To find the strain along [111] under uniaxial stress at which Cs2PdF6 (Fm-3m) has a transverse strain of -0.633 % (within 0.060 %), I ran a series of r2SCAN calculations with VASP 6.6.1. Only -2, -1, +1 and +2 % are available as settings for the runs.

Starting at +1 %, the calculation yields -0.302 %. The value so far is too high, and since a crystal that is stretched in one direction usually shrinks across it, the next setting to try is +2 %, which gives -0.592 %. The result is within the tolerance, which ends the search after two runs.